At which biaxial strain in the (100) plane does the volume per atom of Mo4Se3S5 (Cm) reach 17.139 Å³, within 0.050 Å³? You answer this with PBE+D3(BJ) calculations in VASP. You can run the calculation only at -3.6, -2.4, -1.2 and 0 %.

The search begins at 0 %, which gives 18.212 Å³. The current value is too high. From physics we know that stretching a crystal usually gives it more volume, so −1.2 % is the sensible next choice. It yields 17.859 Å³.

A straight line through the two latest points meets the target at roughly −3.6 %. At −3.6 %, the nearest setting, the result is 17.165 Å³. That meets the target within the tolerance. The search ends here, after three runs.